### The volume per atom of crystals that contain scandium and the search for a wanted value

This section follows a search among 12 crystals that contain scandium for a volume per atom of 12.3 Å³, within 0.3 Å³, in which the candidates are calculated one at a time with LDA in Quantum ESPRESSO.

The candidates are listed below together with their mean atomic mass, which is known already.

| candidate | structure | mean atomic mass (u) |
|---|---|---|
| Sc2GaN3 | I4/mmm | 33.6 |
| LaSc3B | Pm-3m | 56.9 |
| Sc2AlGaIn2N6 | C2 | 41.7 |
| ScInN2 | P3m1 | 46.9 |
| YScN2 | P4/mmm | 40.5 |
| Sc2AlGa2InN6 | C2 | 37.9 |
| Sc2ZrB6 | R-3m | 27.3 |
| LaSc3N | Pm-3m | 57.6 |
| ScTaO4 | P2/c | 48.3 |
| Sc3NiPt2 | P-3m1 | 97.3 |
| Sc4Cu3Ag | Im-3m | 59.8 |
| ScBN2 | P-6m2 | 20.9 |

The candidates are chosen with a rule drawn from earlier results for crystals that contain scandium, in which those with a higher mean atomic mass have mostly shown a larger volume per atom. Taking ScBN2 as the first candidate, we obtain a volume per atom of 10.3 Å³. Being too low, this points towards a higher mean atomic mass. The candidate Sc2ZrB6, with a mean atomic mass of 27.3 u, gives 9.7 Å³. With Sc2ZrB6 the result moves away from the target rather than towards it. The mean atomic mass is thus not all that matters, though it still guides the further search. Since the result falls short of the target, we turn to a higher mean atomic mass and take YScN2, with 40.5 u, which gives 12.5 Å³. The value lies within the tolerance, so this is the crystal the search was meant to find.